The target is a minimum direct gap of 1.887 eV for Na2S (Pnma), to within 0.010 eV. Runs with PBE+D4 in VASP at different values of the thickness of a film with (001) faces are used to locate it. Before these calculations, all structures were relaxed with PBEsol. We were able to run the calculations at 4.2, 8.3, 12.5 and 16.6 Å, and at no other settings.

A first calculation at 4.2 Å gives a value of 1.585 eV.

Since the value from the first run is too low and that run already used the end of the range, every remaining candidate lies on one side. The next candidate, 8.3 Å, gives 1.883 eV.

This is within the tolerance, and the search ends with two runs in total.